Among 12 crystals that contain phosphorus I want to find one with a band gap of 1.194 eV, within 0.050 eV. The band gap is computed with LDA in SIESTA for one candidate after another. For the structures I relied on a prior relaxation with r2SCAN, a separate method from the one behind these numbers.

I already know the mean atomic mass of all candidates. Here it is:

\begin{tabular}{lrr}
\hline
candidate & structure & mean atomic mass (u) \\
\hline
In6As5P & P3m1 & 91 \\
CaFePF & P4/nmm & 36 \\
Ga6SbAs2P3 & Pm & 65 \\
AlIn3Sb2P2 & Amm2 & 85 \\
Ag6AsPS8 & Pm & 63 \\
Ga5P4N & Imm2 & 49 \\
Ga2SbP & Pm & 73 \\
Al4AsP3 & Amm2 & 34 \\
In2AsP & Imm2 & 84 \\
Al4Ga2AsP5 & Cm & 40 \\
Al3GaIn2As3P3 & Cm & 58 \\
Sr4Bi2PN & Amm2 & 102 \\
\hline
\end{tabular}

Within crystals that contain phosphorus, earlier results point to a trend: the mean atomic mass and the band gap mostly move in opposite directions. I choose the next candidate with this in mind.

I start with Ag6AsPS8, whose band gap comes out at 0.610 eV. Too low, then. I move to Al4AsP3, whose mean atomic mass is lower at 34 u, and get 1.228 eV. That is within the tolerance, so this is the crystal I was looking for.